## Searching over the share of As replaced by P to reach a target density for GaAs (zinc blende)

Our goal was a density of 4.5 g/cm³, within 0.1 g/cm³, for GaAs (zinc blende). The question was which share of As replaced by P gave this, and we found out by calculation with PBEsol in VASP. We restricted ourselves to 0, 25, 50, 75 and 100 %, because no calculations could be carried out at any other setting.

We began with a run at 50 %, which gave 4.8 g/cm³.

The result was too high. With only one point we could not know which way to go, so a second run at 75 % followed. It gave 4.5 g/cm³.

That result fell within the tolerance of the target, and we ended the search after two runs.